This entry looks for a minimum direct gap of 3.68 eV, to within 0.06 eV, among 10 crystals of three elements, calculating one candidate at a time with rev-vdW-DF2 in Quantum ESPRESSO 7.5.

From earlier runs, the formation energy of each candidate is as follows.

```
candidate          formation energy (eV/atom)
Al3B5P8 (Pmm2)                         0.1353
Ge3SnSe4 (P2_1/m)                     −0.2953
Ge3I4Br2 (P-3m1)                      −0.6738
W4Te7S (Pm)                           −0.1461
Ge2NF (Pmn2_1)                        −0.6885
Al2SeS (P-6m2)                        −0.8653
SrSnF4 (P4/nmm)                       −3.2215
GaSBr (Pmmn)                          −0.7855
AlB3As4 (Pmm2)                         0.4198
B2PN (C2/m)                           −0.2843
```

Within crystals of three elements, earlier results mostly pair a higher formation energy with a smaller minimum direct gap. The selection follows this. Ge2NF is calculated first and gives 0.89 eV. Below target, so the next pick is SrSnF4, whose formation energy, −3.2215 eV/atom, is lower. Result: 3.67 eV. This is the crystal we were looking for, so the search stops here.